The maximum zone-centre phonon frequency without LO shift of 9 crystals that contain nitrogen is calculated one candidate after another with LDA in CP2K 2026.2, until one is within 10.00 cm⁻¹ of 502.93 cm⁻¹. The following table gives the known mean atomic mass of every candidate.

```
candidate,structure,mean atomic mass (u)
Sn3N4,P6_3/m,58.9
In3P2N,P3m1,70.1
CuBiNCl,R3m,80.5
GaAlN2,P3m1,31.2
B4P3N,P-43m,18.8
Ga3SbPN,P3m1,62.7
Ga2PN,R3m,46.1
ScInN2,R3m,46.9
ScGaN2,R-3m,35.7
```

Among crystals that contain nitrogen, a higher mean atomic mass has mostly gone together with a lower maximum zone-centre phonon frequency without LO shift in earlier results, and the choice was made accordingly.

ScGaN2 is calculated first. Its maximum zone-centre phonon frequency without LO shift is 653.18 cm⁻¹. The result is too high, so a crystal with a higher mean atomic mass is chosen next: Sn3N4, with 58.9 u. It gives 781.41 cm⁻¹. Contrary to the rule of thumb, Sn3N4 gives a value further from the target, so mean atomic mass is not the only factor. Because the result is too high, CuBiNCl is calculated next, as its mean atomic mass of 80.5 u is higher. It gives 369.68 cm⁻¹. A straight line through the last two results puts the target at a mean atomic mass of about 73.5 u. Of the crystals left, In3P2N comes nearest, at 70.1 u, and gives 507.19 cm⁻¹. With this result the search is complete: this crystal is the one required.